### Screening crystals that contain zinc for a target band gap

We want to find, among 9 crystals that contain zinc, one whose band gap is 1.16 eV to within 0.09 eV. Each candidate is calculated in turn with WC in GPAW. The crystal structures used here had been relaxed beforehand with PBEsol. The mean atomic mass is already known for every candidate and is listed below.

```
candidate,mean atomic mass (u)
ZnBe2N2 (P-3m1),22.28
Zn3Cd3SeS5 (P3m1),64.39
MgZn2Te3 (P3m1),89.64
MgZn2Se3 (P3m1),65.33
ZnCu (P4/mmm),64.46
ZnCu2PbS4 (Pmn2_1),65.99
Zn13Fe (C2/m),64.70
MgZn2S3 (P3m1),41.87
NaZnHBr2 (Pmmm),49.84
```

Since earlier results for crystals that contain zinc show that those with a higher mean atomic mass mostly have a smaller band gap, we let the mean atomic mass guide which candidate comes next.

1. Starting with ZnBe2N2, the band gap is 3.24 eV.
2. The target lies below this value. The next crystal should have a higher mean atomic mass, and Zn3Cd3SeS5, at 64.39 u, is chosen. Its result is 1.11 eV.

This is the crystal we were looking for, so the search ends here, after two runs.